The target is a band gap of 1.17 eV for Ga6Te3Se2S (single layer), with a tolerance of 0.02 eV. The biaxial strain in its plane is varied between runs, each calculated with PBE in GPAW. At settings other than 0, +1, +2 and +3 %, no runs could be done.

At +1 %, the first calculation yields 1.46 eV. As the value is too high and its dependence on the setting is not yet known, a second calculation is performed at +2 %. It yields 1.33 eV. Drawing a straight line through the two most recent results gives an estimate of about +3.2 %. At the nearest available setting, +3 %, the value is 1.17 eV. This lies within the tolerance, and the search ends after three runs.